Pressure and the lattice parameter b of H4C8N (P-1)

The aim of this series of runs is to find the pressure at which the lattice parameter b of H4C8N (P-1) reaches 7.9428 Å, within 0.0200 Å. Each run is an r2SCAN+D3(BJ) calculation in the unnamed code. Runs can be carried out at 0, 1, 2 and 3 GPa and at no other settings.

The first run, at 0 GPa, gives 8.3028 Å. The value so far was too high, and since pressure usually shortens the lattice parameters, the search moved to 1 GPa, which gave 8.1178 Å. According to a linear estimate based on the last two runs, the target is reached at about 1.9 GPa. The nearest available setting is 2 GPa, where the result is 8.0188 Å. A linear estimate from the last two runs places the target near 2.8 GPa, so the next run is made at the nearest available setting, 3 GPa. It yields 7.9447 Å. That result lies close enough to the target of 7.9428 Å, and no further runs were needed.